Which of the crystals with the zinc-blende structure meets the band gap target

Among 11 crystals with the zinc-blende structure, one with a band gap of 4.3 eV, within 0.1 eV, is sought. Each candidate gets its own LDA+SOC calculation in Elk. Relaxation was done separately, with PBEsol, ahead of these calculations.

Known mean atomic mass of each candidate:

```
candidate  mean atomic mass (u)
BN                         12.4
GaP                        50.3
TaGe                      126.8
AlP                        29.0
GeSn                       95.7
CdS                        72.2
BP                         20.9
SiGe                       50.4
InP                        72.9
GaN                        41.9
CdSe                       95.7
```

In crystals with the zinc-blende structure, mean atomic mass is a useful guide, since earlier results mostly pair a higher mean atomic mass with a smaller band gap.

GeSn is calculated first and gives 0.0 eV. Since the value is too low, BN is tried next for its lower mean atomic mass of 12.4 u. It gives 4.4 eV. Found after two runs: this crystal is within the tolerance of the target value.